At which biaxial strain in the (10-10) plane does the volume per atom of Cr2AlC (P6_3/mmc) reach 11.10 Å³, within 0.02 Å³? Calculations with PBEsol in Quantum ESPRESSO answer this. Runs are available only at 0, +1, +2 and +3 %.

A first calculation at 0 % yields 10.78 Å³.

It is known that stretching a crystal usually gives it more volume. The value so far being too low, +2 % was chosen next and gave 11.10 Å³. The value is close enough to the target, so no further run is needed. The search took two runs.